## Screening crystals that contain oxygen for a given band gap

Among 10 crystals that contain oxygen, one is sought whose band gap equals 2.20 eV to within 0.08 eV. Calculations with WC in SIESTA 5.4.2 are made for a single candidate at a time. The formation energy of each candidate is known from earlier calculations and is listed below.

| candidate | structure | formation energy (eV/atom) |
|---|---|---|
| Mn4ZnO8 | R-3m | -1.79 |
| ZrSnPb2O6 | P4/mmm | -2.07 |
| La4Y2O9 | C2/m | -3.61 |
| ZnSiO3 | R32 | -2.19 |
| Ba3ZrTi2O9 | Cmmm | -3.50 |
| CaZnSO | Pmm2 | -1.62 |
| ZrTiPb2O6 | I4mm | -2.55 |
| CaZnO2 | Pmmn | -2.29 |
| BaZr2PbO6 | Amm2 | -3.07 |
| KMg4AsO3 | P-6m2 | -1.73 |

In earlier work on crystals that contain oxygen, those with a higher formation energy were mostly found to have a smaller band gap. Candidates are picked with this in mind.

1. First to be calculated is CaZnO2, with a band gap of 2.58 eV.
2. Since the result is above the target, ZrSnPb2O6 is chosen next for its higher formation energy of -2.07 eV/atom. Its result is 2.16 eV.

With this the search is complete after two runs: this is the crystal required.